### Search for a target mean nearest-neighbour distance among crystals of space group Amm2

Which of 10 crystals of space group Amm2 comes to a mean nearest-neighbour distance of 2.0588 Å, within 0.0300 Å, was determined through successive PET-OMAD-S calculations in UPET, one candidate per run.

Each candidate's mean atomic mass, which is known in advance, appears in the following table.

```
candidate     mean atomic mass (u)
Mg2ZnCdO4                       36
Sr3Ca3Au2Hg2                   118
Zn4SeS3                         55
KBC7                            15
Ag4SiGeSb4                     102
AlGa2SbP4                       52
ZrTiCu2                         67
ScZrGa2Ge2                      70
Be7HgTe2Se6                     62
SrCa3Zn2N4                      39
```

The choice was guided by earlier results for crystals of space group Amm2, in which a higher mean atomic mass usually accompanied a larger mean nearest-neighbour distance.

1. The initial candidate, ZrTiCu2, has a calculated mean nearest-neighbour distance of 2.5824 Å.
2. This is too high, so a crystal with a lower mean atomic mass is taken next: Mg2ZnCdO4, with a mean atomic mass of 36 u. It gives 1.9865 Å.
3. A linear estimate from the two latest results places the target near a mean atomic mass of 40 u. The nearest remaining crystal is SrCa3Zn2N4 (39 u), which yields 2.0539 Å.

This crystal is therefore the one that was sought, and the search ended there.